Tuning the density of Y3Ti3Al2C2 (P4mm) through the biaxial strain in the (100) plane

Using UPET 0.3.1 at the PET-MAD-S 1.6 level, I search for the biaxial strain in the (100) plane that brings the density of Y3Ti3Al2C2 (P4mm) to 4.059 g/cm³, with a tolerance of 0.010 g/cm³. Only the settings 0, +1.5, +3 and +4.5 % could be computed, so the answer has to be chosen from among them.

At 0 %, the first calculation yields 4.300 g/cm³. At this point my result was too high. It is known that stretching a crystal usually lowers its density, so the next setting I chose was +3 %, and it yielded 4.125 g/cm³. A straight line through the last two runs reaches the target at about +4.1 %. The nearest available setting is +4.5 %, which gives 4.053 g/cm³. This is close enough to 4.059 g/cm³ to meet the tolerance, and I stopped there.